This workflow looks for the biaxial strain in the (001) plane that brings the mean nearest-neighbour distance of Ti2SiGe (Pmmm) to 2.603 Å, allowing a deviation of 0.002 Å, and answers the question with PBEsol calculations in GPAW 26.7.0. The available settings are -1.5, -1, -0.5 and 0 %, and runs at any other setting are not possible.

A first calculation at 0 % yields 2.617 Å. The value obtained so far is too high. Because stretching a crystal usually moves its atoms apart, the search moves to -0.5 %, which gives 2.604 Å. This result lies within the tolerance around the target of 2.603 Å, so the search stops here after two runs.